# Finding a specified formation energy among crystals that contain sulfur

Among 13 crystals that contain sulfur, we seek one whose formation energy equals -1.04 eV/atom within 0.04 eV/atom. The formation energy is computed with r2SCAN in VASP 6.6.1, for a single candidate per run.

Each candidate is listed below with its mean atomic mass, which is known in advance.

```
candidate,structure,mean atomic mass (u)
Hg4TeSeS2,P3m1,134
YTi2S4I,P4/mmm,55
CdPb2Te2S,P-3m1,136
In2TeS2,I4_1md,84
Cs2S3,Cmc2_1,72
Ca6Si2SO,C2/m,34
Mg2CdSe2S,Imm2,59
Zn2Cd3Se2S3,Cm,72
MgZn2CdSeS3,Cm,55
Zn3PbS4,Pm-3m,66
Pb5Se3S2,R-3m,134
Pb8Se5S3,Pmmm,134
Pb2Se3S,Fmm2,114
```

Earlier results for crystals that contain sulfur show that those with a higher mean atomic mass mostly have a higher formation energy. This guides the choice of the next candidate. The first candidate is Pb5Se3S2. Its formation energy comes out as -0.70 eV/atom. We are above the target and go to a lower mean atomic mass: the calculation for In2TeS2, with a mean atomic mass of 84 u, yields -0.65 eV/atom. Against expectation, the value for In2TeS2 moved away from the target. We keep in mind that the mean atomic mass is only a rough guide and carry on. We are above the target and go to a lower mean atomic mass: the calculation for YTi2S4I, with a mean atomic mass of 55 u, yields -1.52 eV/atom. The result is below the target. We therefore choose a candidate with a higher mean atomic mass, namely Cs2S3 (72 u), and obtain -1.01 eV/atom. Hence this crystal is the one we set out to find, and the search ends.